# Tuning the minimum direct gap of Mg3Zn2S5 (Immm) by strain along [010] under uniaxial stress

The target is a minimum direct gap of 1.22 eV for Mg3Zn2S5 (Immm), with a tolerance of 0.01 eV. The setting varied is the strain along [010] under uniaxial stress. Each run uses PBEsol in VASP. Only the settings -3, -2, -1 and 0 % were available for the runs.

The first run, at 0 %, gives 1.27 eV. Since the first setting lies at one end of the range, a result that is too high leaves only one side open. The search moves to −1 %. This run gives 1.22 eV. The result falls within the tolerance. In total, the search took two runs.